Sought: one of 15 crystals that contain magnesium with an elastic constant C12 of 94.6 GPa, within 3.0 GPa. Candidates are calculated one at a time with MACE-MPA-0 in MACE. For each candidate, the mean nearest-neighbour distance from earlier calculations is:

<table>
<tr><th>candidate</th><th>structure</th><th>mean nearest-neighbour distance (Å)</th></tr>
<tr><td>MgBe3O4</td><td>P3m1</td><td>1.6712</td></tr>
<tr><td>MgCdO2</td><td>P-4m2</td><td>2.0620</td></tr>
<tr><td>MgTe</td><td>zinc blende</td><td>2.8097</td></tr>
<tr><td>LiMg2In2Pd3</td><td>P-4m2</td><td>2.7970</td></tr>
<tr><td>Mg2Cd2SeS3</td><td>P3m1</td><td>2.5305</td></tr>
<tr><td>RbMg2AsSe</td><td>I-4m2</td><td>2.6860</td></tr>
<tr><td>MgTi4ZnS8</td><td>F-43m</td><td>2.3844</td></tr>
<tr><td>MgZn2CdTe4</td><td>P3m1</td><td>2.7483</td></tr>
<tr><td>MgHfAl2O6</td><td>R3</td><td>1.9184</td></tr>
<tr><td>Mg4GaRe</td><td>F-43m</td><td>2.8270</td></tr>
<tr><td>CaMgPt3O8</td><td>R3m</td><td>2.0762</td></tr>
<tr><td>MgHfB2O6</td><td>R-3</td><td>1.5348</td></tr>
<tr><td>MgZn2CdO4</td><td>R3m</td><td>2.0157</td></tr>
<tr><td>MgAg4Sn</td><td>F-43m</td><td>2.9473</td></tr>
<tr><td>MgCu2SiS4</td><td>P-3m1</td><td>2.2138</td></tr>
</table>

For crystals that contain magnesium, earlier results link a larger mean nearest-neighbour distance to a lower elastic constant C12 in most cases. The choice follows this rule.

Starting with MgTe gives an elastic constant C12 of 31.5 GPa.

The value lies below the target, so MgZn2CdO4 is chosen for its smaller mean nearest-neighbour distance, 2.0157 Å. It yields 76.2 GPa.

Following a linear estimate, the target should lie at a mean nearest-neighbour distance of about 1.6889 Å. No remaining crystal is closer to this than MgBe3O4, at 1.6712 Å. Its result is 95.2 GPa.

That is close enough to the target, and this crystal is the one looked for.